At which share of Ga replaced by Al does Ga2In2SeS3 (single layer) reach a lattice parameter b of 6.4920 Å, within 0.0020 Å? PBEsol calculations in VASP 6.6.1 answer this. Runs can be made at 0, 25, 50, 75 and 100 % only.

Start at 25 %, which gives 6.4833 Å. The value falls short of the target. A second run at 50 %, to find the direction, gives 6.4757 Å. That went the wrong way, so 0 % is tried instead and gives 6.4917 Å. This matches 6.4920 Å within the tolerance. The search ends after three runs.